Adjusting the shear strain between [110] and [001] until Ba3ZrTi2O9 (P4/mmm) has the required minimum direct gap

Which shear strain between [110] and [001] puts the minimum direct gap of Ba3ZrTi2O9 (P4/mmm) at 1.794 eV, within 0.007 eV? Calculations with PBEsol in VASP settle it. Runs are only available at 0, +1.5, +3 and +4.5 %.

The first run, at 0 %, gives 1.924 eV. The value from the first run, at the edge of the available settings, is too high. That leaves one direction only, and +1.5 % gives 1.891 eV.

Not far enough yet. Going further, to +4.5 %, gives 1.792 eV. That meets the target of 1.794 eV within the tolerance, so no further runs are needed.